## Sifting through crystals of space group Immm for a given formation energy

Calculations with r2SCAN in VASP are made one candidate at a time, to find which of 10 crystals of space group Immm has a formation energy of -2.64 eV/atom, within 0.10 eV/atom.

As a starting point, here is the volume per atom of each candidate from earlier calculations.

```
candidate     volume per atom (Å³)
La2TaN3O                     14.86
Y2TaN3O                      13.59
Sc2TaN3O                     12.65
AgW3                         16.23
TiSi2GeO8                     8.84
PdPb2O3                      15.65
Al2GaInTe3Se                 25.25
Si3SnO8                       8.88
Zr3SnO8                      12.73
NbW3Si8                      13.69
```

Guided by earlier results for crystals of space group Immm, the search relies on the finding that those with a larger volume per atom mostly show a higher formation energy.

The first candidate is Y2TaN3O, and its formation energy comes out as -2.01 eV/atom. Since the value is above the target, Sc2TaN3O follows, its volume per atom of 12.65 Å³ being smaller. It returns -1.74 eV/atom. With Sc2TaN3O, the value drifts away from the target despite the rule of thumb. So volume per atom is only part of the picture, and the search carries on. Since the value is above the target, Si3SnO8 follows, its volume per atom of 8.88 Å³ being smaller. It returns -2.53 eV/atom. Above the target, then. Next in line is TiSi2GeO8, chosen for its smaller volume per atom of 8.84 Å³, and it gives -2.70 eV/atom. This crystal fits, and the search ends here.